The target is a density of 6.919 g/cm³, within 0.100 g/cm³. There are 10 crystals that contain sulfur to choose from. Candidates are calculated one by one, using PBE in VASP.

Each candidate comes with a known mean atomic mass. The values are listed here.

| candidate | structure | mean atomic mass (u) |
|---|---|---|
| HfTiSn2S8 | C2/m | 60.02 |
| SnSeS | I2_12_12_1 | 76.58 |
| Pt3Sn2TeS | R3m | 140.33 |
| Ba3Sr3Ge2S2 | P-4m2 | 88.42 |
| LiNbSO | P222_1 | 36.98 |
| Sc2SnTe2S2 | I-4m2 | 75.42 |
| Cd2Pb3SeS4 | R3m | 105.36 |
| TaNbSbPS2 | Pm | 81.78 |
| NaNdS2 | R-3m | 57.84 |
| LuYS3 | R32 | 72.01 |

The choice is guided by earlier results. In crystals that contain sulfur, the mean atomic mass and the density mostly rise together. A higher mean atomic mass points to a higher density. The first candidate is HfTiSn2S8. Its density comes out at 4.283 g/cm³. That is too low. So the next crystal should have a higher mean atomic mass. The choice is Ba3Sr3Ge2S2, with a mean atomic mass of 88.42 u. It gives 3.775 g/cm³. The result for Ba3Sr3Ge2S2 moved away from the target. This goes against the rule of thumb. So the mean atomic mass is not all that counts. The search goes on. With the result too low, Pt3Sn2TeS is calculated next, as its mean atomic mass of 140.33 u is higher. The value obtained is 10.362 g/cm³. A linear estimate points to a mean atomic mass of roughly 113.20 u. Of the remaining crystals, Cd2Pb3SeS4 is closest, with 105.36 u. The calculation gives 6.999 g/cm³. The search ends here. This crystal is the one sought.